**A wanted band gap within a set of crystals of four elements**

Among 11 crystals of four elements, we look for a band gap of 0.641 eV, within 0.100 eV. The band gap of each candidate is calculated in turn, with PW91 in GPAW 26.7.0. The structures used here had already been relaxed with another method, PBE. For every candidate we already know the mean atomic mass, as the following table shows.

| candidate | structure | mean atomic mass (u) |
|---|---|---|
| HfSi2SnO8 | P-1 | 40 |
| BaZnPdAs2 | C2/m | 92 |
| ScInCu2O4 | P-3m1 | 44 |
| AlGaSbAs | P3m1 | 73 |
| ZrTiZn2O6 | R3 | 37 |
| InTl2SbS4 | P-42c | 97 |
| Ga3In3SbAs5 | Pm | 87 |
| Co2SbAsS2 | P2_1 | 63 |
| Au2PtSnO4 | P-3m1 | 96 |
| AlGa4BiN6 | P3m1 | 50 |
| Zn2CdSnO4 | Pm | 53 |

We can use what is known about crystals of four elements. In earlier results, those with a higher mean atomic mass mostly had a smaller band gap, and we choose the next candidate accordingly.

Our first calculation is for Ga3In3SbAs5, with a result of 0.000 eV. The result is below the target, so the next candidate should have a lower mean atomic mass. We take AlGaSbAs, whose mean atomic mass is 73 u, and get 0.000 eV. Since we are below the target, we move to a lower mean atomic mass. The candidate is Zn2CdSnO4 (53 u), and it gives 0.314 eV. We fell short, so next comes ScInCu2O4, whose mean atomic mass of 44 u is lower. Its result is 0.636 eV. So this crystal fits the target within the tolerance, and we stop here.